Protocol: finding a chosen maximum atomic spin moment within a set of crystals that contain gallium

Which of 10 crystals that contain gallium has a maximum atomic spin moment of 1.78 μB, within 0.20 μB? The maximum atomic spin moment is calculated for one candidate at a time with PBE+U in VASP. Earlier calculations give the volume per atom for every candidate, as the following table shows.

```
candidate	structure	volume per atom (Å³)
GdGaPt	Pnma	20.28
EuGaIn4Au	Pnma	25.29
Mg2GaNiO5	Ima2	10.41
GaCd2NiO5	Ima2	12.22
Ba2CrGaO5	Imma	14.88
SrMnGaF7	C2	13.63
Gd4MgGa12	Im-3m	20.21
LiEuGa	P6_3mc	25.15
Al2GaCoO6	R3	9.09
Ga4Ni3B3O15	P1	11.69
```

Among crystals that contain gallium, a larger volume per atom has mostly gone together with a larger maximum atomic spin moment in earlier results. The search uses this as a guide.

We start with Gd4MgGa12. Its maximum atomic spin moment comes out as 6.93 μB. The value is too high. We move to a smaller volume per atom and take Al2GaCoO6 (9.09 Å³), which gives 0.00 μB. From the last two points, a straight line suggests a volume per atom of about 11.95 Å³. Among those left, Ga4Ni3B3O15 is closest at 11.69 Å³. Its result is 1.82 μB. The deviation is within the tolerance. The crystal sought has therefore been found after three runs.